This section searches 12 crystals that contain niobium for a formation energy of −0.7581 eV/atom, with a tolerance of 0.0400 eV/atom. Each candidate is calculated in turn with r2SCAN+D3(BJ) using VASP 6.6.1. Earlier calculations give the mean nearest-neighbour distance of each candidate, listed in the following table.

| candidate | structure | mean nearest-neighbour distance (Å) |
|---|---|---|
| NbW3Te8 | Pm | 2.750 |
| Nb2ReWS8 | Pmm2 | 2.408 |
| Nb2Mo2Te3Se5 | Pm | 2.608 |
| TaNbW2Se8 | P-6m2 | 2.561 |
| NbMoSe4 | Cm | 2.545 |
| NbTlTe2Se2 | P-6m2 | 2.816 |
| NbPt2Te3Se3 | P3m1 | 2.620 |
| TaNb3S8 | Imm2 | 2.463 |
| NbBr5 | I4/m | 2.501 |
| Nb2W2SeS7 | P3m1 | 2.447 |
| Nb3WTeSe4S3 | Cm | 2.507 |
| NbMoTeSe3 | P3m1 | 2.596 |

For crystals that contain niobium, earlier results indicate that the mean nearest-neighbour distance and the formation energy mostly rise together: a larger mean nearest-neighbour distance tends to accompany a higher formation energy. The choice of candidates follows this.

1. First, Nb2Mo2Te3Se5 is calculated, giving a formation energy of −0.6796 eV/atom.
2. The result lies above the target. The search therefore moves to NbMoTeSe3, whose mean nearest-neighbour distance is smaller at 2.596 Å, and obtains −0.7057 eV/atom.
3. Because the result is too high, TaNbW2Se8 is calculated next. Its mean nearest-neighbour distance of 2.561 Å is smaller, and it yields −0.7695 eV/atom.

With this result the search for a crystal matching −0.7581 eV/atom is complete.